### Selecting a crystal with a set elastic constant C33 from crystals of space group I4/mmm that contain tungsten

The search covers 11 crystals of space group I4/mmm that contain tungsten and looks for an elastic constant C33 of 372.69 GPa within 10.00 GPa. Each candidate is calculated in turn with MACE-MPA-0 in MACE.

From earlier calculations, the candidates have the following values of formation energy:

| candidate | formation energy (eV/atom) |
|---|---|
| TaW2 | -0.10 |
| WAs2 | 0.19 |
| TaCr2W2 | 0.05 |
| AgW4 | 0.44 |
| Hf2W3N5 | -0.73 |
| Zr2WC3 | -0.54 |
| W2MoN3 | -0.14 |
| Nb2WMo2 | -0.09 |
| WSi2 | -0.37 |
| TaCo2W2 | 0.09 |
| HfW2N3 | -0.66 |

Earlier results for crystals of space group I4/mmm that contain tungsten indicate that those with a higher formation energy mostly have a lower elastic constant C33, and the search uses this.

First, TaCr2W2 is calculated. Its elastic constant C33 is 463.73 GPa. Since the value is too high, the next candidate is WAs2, whose formation energy is higher (0.19 eV/atom). Result: 135.71 GPa. From a straight line through the last two runs, the target lies near a formation energy of 0.09 eV/atom. TaCo2W2 (0.09 eV/atom) is nearest among the rest and gives 373.04 GPa. The search stops here, since this crystal matches 372.69 GPa.